Here the task is to find the biaxial strain in its plane that brings the minimum direct gap of Sb2Te3 (single layer) to 0.975 eV, with a tolerance of 0.008 eV. The runs are done with PBE in GPAW 26.7.0. I can only run the calculation at -3, -1.5, 0 and +1.5 %, so I will restrict the search to these settings.

I begin at 0 %, which gives 0.866 eV. The result lies below the target, and a second run is needed to find the direction. At -3 % it comes out at 1.015 eV. A linear estimate based on the last two runs points to about -2.2 %. At -1.5 %, the nearest available setting, the result is 0.971 eV. The result lies within the tolerance of the target, so I am done after three runs.